Picking out one of the crystals of space group Pm-3m that contain sulfur by its density

Here 11 crystals of space group Pm-3m that contain sulfur are screened for a density of 6.03 g/cm³, with a tolerance of 0.20 g/cm³, by calculating one candidate after the other with LDA in CP2K 2026.2. Each candidate comes with a known mean atomic mass, listed here.

| candidate | mean atomic mass (u) |
|---|---|
| ZnIn3Se3S | 84.85 |
| Pb4TeS3 | 131.57 |
| SnPb3S4 | 108.57 |
| Mg4Se3S | 45.77 |
| Mg3PbS4 | 51.04 |
| Cd4Se3S | 89.83 |
| Pb4Te3S | 155.46 |
| Sn4SeS3 | 81.25 |
| In4SeS3 | 79.30 |
| Ge4SeS3 | 58.21 |
| Cd3PbS4 | 84.08 |

For crystals of space group Pm-3m that contain sulfur, earlier results show that the density is mostly higher where the mean atomic mass is higher, so the search follows that trend.

First up is Mg3PbS4, with a result of 4.34 g/cm³.

As the result lies below the target, the search continues with Cd4Se3S, where the mean atomic mass is higher at 89.83 u, and obtains 7.00 g/cm³.

The last two results, joined by a straight line, suggest a mean atomic mass of about 75.68 u. That makes In4SeS3 the next choice, with 79.30 u, and it returns 5.98 g/cm³.

That matches the target of 6.03 g/cm³, and the search ends after three runs.